I want to find, among 13 films with (010) faces, one with a density of states near the Fermi level of 0.48 states/eV per atom, within 0.03 states/eV per atom. I compute the candidates one after another with PBE in Quantum ESPRESSO 7.5. Known values of the mean nearest-neighbour distance, from earlier calculations, for each candidate:

| candidate | crystal structure | film | mean nearest-neighbour distance (Å) |
|---|---|---|---|
| TiTaSiGe(010) | Cm | 3.6 Å | 2.5702 |
| MoSi2C3(010) | Imm2 | 14.5 Å | 1.8707 |
| Ti6CN5(010) | C2/m | 13.6 Å | 2.0703 |
| TiMo(010) | Cmmm | 11.7 Å | 2.6772 |
| NiPdSi2(010) | Pmc2_1 | 11.9 Å | 2.3500 |
| ZrTa2C3(010) | Pmmn | 6.8 Å | 2.1967 |
| NiSi(010) | Pmmn | 14.7 Å | 2.3341 |
| NbW2Mo3(010) | Amm2 | 4.5 Å | 2.6099 |
| ZrHfNi2(010) | – | 10 Å, Hf at the surface | 2.6385 |
| AgW4(010) | Fmmm | 6.7 Å | 2.6942 |
| TaNb2Mo(010) | – | 9 Å, Ta at the surface | 2.7791 |
| TiSi(010) | Cmmm | 12.5 Å | 2.6331 |
| TaW2(010) | Fmmm | 9.2 Å | 2.7422 |

Earlier results for films with (010) faces show that those with a larger mean nearest-neighbour distance mostly have a higher density of states near the Fermi level. I use this to guide the choice of the next candidate. For the first candidate, NiSi(010), the result is 0.33 states/eV per atom. Since the result falls short of the target, I choose NiPdSi2(010), with a larger mean nearest-neighbour distance of 2.3500 Å. It yields 0.47 states/eV per atom. This crystal is the one I was looking for, so the search ends here.